Among 12 crystals that contain indium, one with a maximum zone-centre phonon frequency without LO shift of 253 cm⁻¹ within 20 cm⁻¹ is sought. The calculations use LDA in SIESTA 5.4.2, one candidate at a time.

From earlier calculations, volume per atom is already known for each candidate:

\begin{tabular}{lrr}
\hline
candidate & structure & volume per atom (Å³) \\
\hline
Sc2InN3 & Immm & 11.4 \\
In2TeSe & R3m & 30.7 \\
InAuPd2 & P4/mmm & 15.9 \\
InBPN & R3m & 13.6 \\
In4Pt & Im-3m & 24.1 \\
LiInS2 & P3m1 & 21.8 \\
YInO3 & R32 & 13.4 \\
CaInAs & P6\_3/mmc & 23.8 \\
In2SeS & P3m1 & 26.6 \\
GaInAsN & P3m1 & 18.6 \\
GaInAsP & R3m & 23.8 \\
In2SeS & P-3m1 & 27.0 \\
\hline
\end{tabular}

For crystals that contain indium, earlier results indicate that maximum zone-centre phonon frequency without LO shift mostly falls where volume per atom is larger. The search uses this to pick candidates.

The search begins with Sc2InN3, which gives 562 cm⁻¹. Since the result is too high, GaInAsN is chosen next for its larger volume per atom of 18.6 Å³, and it gives 553 cm⁻¹. Too high. Next is In2SeS (P-3m1), whose volume per atom of 27.0 Å³ is larger, with a result of 284 cm⁻¹. Since the result is above the target, In2TeSe is chosen next for its larger volume per atom of 30.7 Å³. Its result is 218 cm⁻¹. With four runs completed, the search comes to an end without finding the wanted crystal. Both the results and the rule behind the search point to a volume per atom between 27.0 Å³ and 30.7 Å³. Among the candidates not yet computed, none has a value in that interval. The best result remains In2SeS (P-3m1)'s, with 284 cm⁻¹.